## Finding a crystal with the right longitudinal speed of sound among crystals that contain aluminium

Our goal is to find, among 10 crystals that contain aluminium, a crystal with a longitudinal speed of sound of 5.3 km/s, to within 0.1 km/s. The longitudinal speed of sound is calculated with r2SCAN in the unnamed plane-wave code, one candidate at a time.

From earlier calculations, we already know the mean nearest-neighbour distance of each candidate:

| candidate | structure | mean nearest-neighbour distance (Å) |
|---|---|---|
| Mo2AlC | P-6m2 | 2.318 |
| TaAl2Ru3 | P4/mmm | 2.625 |
| Al3CuP2S2 | P-4m2 | 2.321 |
| HfZn3AlGa2 | C2/m | 2.749 |
| Nb6AlIr | Pm-3 | 2.628 |
| TiAl2Ag | P4/mmm | 2.809 |
| TiAlRuW | F-43m | 2.690 |
| AlGa3Bi3P | Pmm2 | 2.624 |
| AlGaBSb3 | Imm2 | 2.506 |
| Al5AsP3N | Imm2 | 2.260 |

We can use a trend from earlier results: among crystals that contain aluminium, when the mean nearest-neighbour distance goes up, the longitudinal speed of sound mostly goes down. So when the longitudinal speed of sound should be lower, we pick a candidate whose mean nearest-neighbour distance is larger. Starting with Nb6AlIr, the longitudinal speed of sound is 5.9 km/s. The result exceeds the target, so a larger mean nearest-neighbour distance is needed. TiAlRuW has 2.690 Å and gives 5.3 km/s. This result is close enough to 5.3 km/s, which makes it the crystal we were after.